Identifying a crystal with a prescribed bulk modulus among crystals that contain calcium

Which of 14 crystals that contain calcium has a bulk modulus of 46 GPa, within a tolerance of 4 GPa? To answer this, the bulk modulus of individual candidates is calculated in turn with PET-OMat-S+D3(BJ) in UPET 0.3.1.

The following table lists the volume per atom of the candidates, taken from earlier calculations.

| candidate | structure | volume per atom (Å³) |
|---|---|---|
| Ca2TiMn2O8 | C2/m | 11.994 |
| Ca3AsN | Pm-3m | 20.820 |
| CaMg2BiP | P3m1 | 24.780 |
| BaCa2AsP | P4mm | 35.333 |
| Ca3SbN | Pm-3m | 22.186 |
| Cs2CaZnBr6 | Fm-3m | 32.965 |
| Ca6SeS5 | P-62m | 23.194 |
| SrCaTi2O6 | Fm-3m | 11.770 |
| Ca3Ag3As2P | P3 | 20.180 |
| CaSc2Te2Se2 | P2/m | 27.489 |
| SrCa2MgSi2 | Pmc2_1 | 25.517 |
| Ca6SbAsN2 | Fm-3m | 21.519 |
| CaCdBr4 | P2/m | 30.502 |
| Cs5SrCaP3 | I-4m2 | 37.600 |

The choice of candidates draws on earlier results for crystals that contain calcium, which indicate that a larger volume per atom mostly goes together with a lower bulk modulus. As the first candidate, BaCa2AsP is calculated, yielding a bulk modulus of 28 GPa. To raise the result, a candidate with a smaller volume per atom is selected, namely Cs2CaZnBr6 (32.965 Å³). It yields 26 GPa. The result for Cs2CaZnBr6 moved away from the target, contrary to the rule of thumb, which shows that the volume per atom is not the only factor. Since the result falls short of the target, the next candidate is chosen with a smaller volume per atom. This is CaCdBr4, with a volume per atom of 30.502 Å³, and its calculation yields 17 GPa. This departs from the rule of thumb: the result for CaCdBr4 lies further from the target, so factors other than the volume per atom must also play a part. Since the result falls short of the target, the next candidate is chosen with a smaller volume per atom. This is SrCa2MgSi2, with a volume per atom of 25.517 Å³, and its calculation yields 39 GPa. Linear estimation from the two latest results indicates a volume per atom of about 23.931 Å³. Of those remaining, Ca6SeS5 (23.194 Å³) is the nearest, and it gives 58 GPa. A linear estimate from the last two results puts the target near a volume per atom of 24.661 Å³. The closest remaining candidate is CaMg2BiP (24.780 Å³), which yields 49 GPa. With this result, the crystal sought has been found, the target of 46 GPa having been met after six runs.